Picking out a crystal with the right maximum zone-centre phonon frequency without LO shift from crystals of three elements

The task is to pick, from 10 crystals of three elements, a crystal whose maximum zone-centre phonon frequency without LO shift is 865.3 cm⁻¹, give or take 30.0 cm⁻¹. Each candidate is calculated in turn with SevenNet-l3i5+D3(BJ), using SevenNet 0.13.0.

The following table gives the mean atomic mass of each candidate. These values are known before the search begins.

| candidate | mean atomic mass (u) |
|---|---|
| ZrHf3O8 (C222) | 62.89 |
| As2Te2O (R3m) | 84.21 |
| HgCdSe2 (P-4m2) | 117.74 |
| HfSn4Se10 (P-3m1) | 96.20 |
| TaSbO5 (P2/m) | 54.67 |
| Zr2Hf3S10 (C2/m) | 69.23 |
| Hf3TiS8 (P2/m) | 69.98 |
| Rb2PtGe2 (P-3m1) | 102.26 |
| Ba2Hf7S16 (R-3) | 81.48 |
| LuYO3 (P3m1) | 62.37 |

Earlier results for crystals of three elements show that those with a higher mean atomic mass mostly have a lower maximum zone-centre phonon frequency without LO shift. We can use this to guide our choice among the candidates.

To begin, we calculate As2Te2O and obtain a maximum zone-centre phonon frequency without LO shift of 289.9 cm⁻¹. Since the value is too low, a crystal with a lower mean atomic mass is chosen next. This is TaSbO5, with 54.67 u, and it gives 941.5 cm⁻¹. From a straight line through the two most recent results, we aim for a mean atomic mass of about 58.12 u. The nearest candidate left is LuYO3, at 62.37 u, and the calculation gives 512.9 cm⁻¹. The search has now run its course without finding the crystal it was looking for. Based on the results and the rule we followed, the mean atomic mass of that crystal should lie between 54.67 u and 62.37 u. The remaining candidates all lie outside this range. For reference, the closest result was that of TaSbO5, at 941.5 cm⁻¹.